# The band gap of Al3AsP2 (P3m1) as a function of shear strain between [1-100] and [11-20]

We look for the shear strain between [1-100] and [11-20] that brings the band gap of Al3AsP2 (P3m1) to 0.74 eV, to within 0.02 eV, calculating with LDA in the unnamed code. Only the settings 0, +2.25, +4.5 and +6.75 % were available for the calculations.

The search begins at 0 %, with a result of 1.21 eV. Because the starting setting was already at the edge of the range, a result that is too high leaves the search with only one direction to move in. Trying +2.25 % next gives 1.08 eV.

The straight line through the last two points meets the target at roughly +8.1 %. At +6.75 %, the closest available setting, the result is 0.74 eV. That is close enough to the target of 0.74 eV, and the search stops after three runs.

The runs discussed so far are summarised below in the order in which they were performed.

| strain (%) | band gap (eV) |
|---|---|
| 0 | 1.21 |
| 2.25 | 1.08 |
| 6.75 | 0.74 |